This section determines, by PBEsol calculations in the unnamed code, the biaxial strain in the (0001) plane that brings the mean nearest-neighbour distance of Hf3Al3C5 (P6_3/mmc) to 2.142 Å with a tolerance of 0.002 Å. Only the settings -2, -1, 0, +1 and +2 % are available for these runs.

The search begins at 0 %, where the value is 2.121 Å. It is known that stretching a crystal usually moves its atoms apart. With the present value too low, the search therefore moves to +2 %, which returns 2.141 Å. This is within tolerance of the target, so the search ends here.